The shear strain between [100] and [010] is adjusted until the band gap of YScTa2O8 (C2) lies within 0.004 eV of 3.709 eV. Each run uses LDA as implemented in VASP 6.6.1. Runs could be carried out at 0, +2.25, +4.5 and +6.75 % and at no other setting.

At +4.5 %, the result is 3.748 eV.

The value exceeds the target. A second setting, 0 %, is tried to see how the result responds. It gives 3.711 eV.

This value is within the tolerance. The search ends after two runs.